Calculations with PET-OMat-S in UPET locate the biaxial strain in the (001) plane that brings the density of ZrHf3Si4 (Pm) to 8.609 g/cm³, within 0.020 g/cm³. Results are available solely for -2.4, -1.2, 0, +1.2 and +2.4 %.

At +1.2 % the result is 8.743 g/cm³.
It is known that stretching a crystal usually lowers its density. As the value obtained so far is too high, +2.4 % is chosen next and yields 8.620 g/cm³.
The target of 8.609 g/cm³ is thus met within the tolerance.